The goal is a volume per atom of 13.447 Å³ for Ru (hcp), within 0.090 Å³. We vary the share of Ru replaced by Pt and calculate with PBEsol in GPAW. Calculations are available only at 0, 25, 50, 75 and 100 %.

The search begins at 25 %, with a result of 13.723 Å³. Too high so far. With one run, the way is unclear. We test 75 %, which gives 14.672 Å³. A linear estimate from the last two runs gives about 10 %. We run at 0 %, the closest setting, and obtain 13.296 Å³. No setting meets the tolerance. The target of 13.447 Å³ lies between the results for 0 % and 25 %, two neighbouring settings. The closer one is 0 %, with 13.296 Å³. A straight line between the two results reaches the target near 9 %.